The aim is to find, among 10 crystals that contain tin, one with a maximum zone-centre phonon frequency without LO shift of 701 cm⁻¹ within 20 cm⁻¹. Candidates are calculated one by one using PBEsol in Quantum ESPRESSO. The mean nearest-neighbour distance of each candidate is known from earlier calculations and is listed below.

| candidate | mean nearest-neighbour distance (Å) |
|---|---|
| Mg2SnF6 (P-62m) | 2.0577 |
| SiSnC2 (P-4m2) | 1.9810 |
| HfSnC2 (P-4m2) | 2.1698 |
| LiSnPb2 (Heusler) | 3.2386 |
| Li8SnO6 (R-3) | 1.9185 |
| SnO2 (P4_2/nmc) | 2.0339 |
| Ti2SiSnO8 (Pmmm) | 1.9016 |
| GeSn3O8 (P2/m) | 1.9913 |
| CdSnO3 (R-3) | 2.0903 |
| SnSiO4 (I4_1/amd) | 1.7118 |

Among crystals that contain tin, a larger mean nearest-neighbour distance has mostly gone with a lower maximum zone-centre phonon frequency without LO shift in earlier results. The search uses this to decide which candidate to try. We begin with LiSnPb2, which gives 168 cm⁻¹. As the value falls short of the target, a crystal with a smaller mean nearest-neighbour distance is chosen next. This is HfSnC2, at 2.1698 Å, and the result is 669 cm⁻¹. The last two results, joined by a straight line, indicate a mean nearest-neighbour distance of around 2.1015 Å. The closest candidate still available is CdSnO3 (2.0903 Å). Its result is 600 cm⁻¹. This goes against expectation: CdSnO3 brings the value further from the target, so factors other than the mean nearest-neighbour distance play a part. The search proceeds. Since the value is too low, Ti2SiSnO8 is tried next because of its smaller mean nearest-neighbour distance of 1.9016 Å. Its result is 860 cm⁻¹. From the last two results, a linear estimate places the target at about 2.0170 Å in mean nearest-neighbour distance. Among those left, SnO2 is nearest, with 2.0339 Å, and returns 706 cm⁻¹. This is the crystal the search was looking for, so it ends here.